Goal: the pressure at which the volume per atom of MgTe (P6_3mc) reaches 32.48 Å³, within 0.20 Å³. Calculations with PBE in SIESTA answer this. Calculations can be run at 0, 1.5, 3 and 4.5 GPa and at no other settings.

The first run, at 0 GPa, gives 34.96 Å³.

It is known that pressure lowers the volume per atom. With the value too high, the next setting is 3 GPa, and it gives 32.51 Å³.

This is close enough to the target, and the search ends after two runs.